This page records a search for the share of Ga replaced by Gd that brings the formation energy of Ga2O3 (C2/m) to −2.561 eV/atom (tolerance 0.080 eV/atom), using SevenNet-0 as implemented in SevenNet 0.13.0. Runs can be carried out at 0, 25, 50 and 100 % and at no other settings.

The first run, at 100 %, gives −3.470 eV/atom. The value from the first run, taken at an end of the range, was too low. Since the search cannot go further in that direction, it proceeds to 25 %, where the value is −2.238 eV/atom. Fitting a straight line to the two most recent points suggests about 45 %. The closest setting that can be used is 50 %, where the result is −2.567 eV/atom. The result is within the tolerance, so no further runs are needed. The search required three runs in total.

The table below lists each run described above, in the sequence in which it was performed.

| share replaced (%) | formation energy (eV/atom) |
|---|---|
| 100 | −3.470 |
| 25 | −2.238 |
| 50 | −2.567 |